We want to know the biaxial strain in its plane at which PtSe2 (single layer) has a minimum direct gap of 1.546 eV, to within 0.001 eV. The runs below were done with PBEsol in GPAW. Results can be looked up for the settings -0.75, 0, +0.75 and +1.5 %, but not for any intermediate setting.

The search begins with a run at 0 %. The result is 1.542 eV.

Too low. Since one point says nothing about the direction, we make a second run at +1.5 %, which gives 1.387 eV.

The change went the wrong way, so we reverse and run at -0.75 %, which yields 1.545 eV.

Since this is within the tolerance, the search is complete.